**Searching crystals that contain barium for a wanted minimum direct gap**

The goal is a minimum direct gap of 2.6 eV, within 0.1 eV. The candidates are 9 crystals that contain barium. We compute them one by one using HSEsol in VASP. The geometries were fixed in advance. They had been relaxed with r2SCAN.

One thing is known in advance: the mean atomic mass. This table gives it for each candidate.

```
candidate   structure  mean atomic mass (u)
BaTe        rock salt                   132
Ba2TiPbO6        Amm2                    63
BaO         rock salt                    77
BaSrHfGeO6      F-43m                    57
Ba2TiSnO6       Fm-3m                    54
BaCaTi2O6        Amm2                    37
Ba3BiN          Pm-3m                   127
Ba2ScTaO6       Fm-3m                    60
BaTiFe2O6          R3                    39
```

For crystals that contain barium, a higher mean atomic mass mostly goes with a smaller minimum direct gap. That is what earlier results show. So it guides which candidate we pick.

We calculate BaSrHfGeO6 first and get 6.1 eV. The result is too high, so the next mean atomic mass should be higher. BaTe has 132 u. It gives 2.7 eV. This is close enough to 2.6 eV. So this crystal is the one we wanted.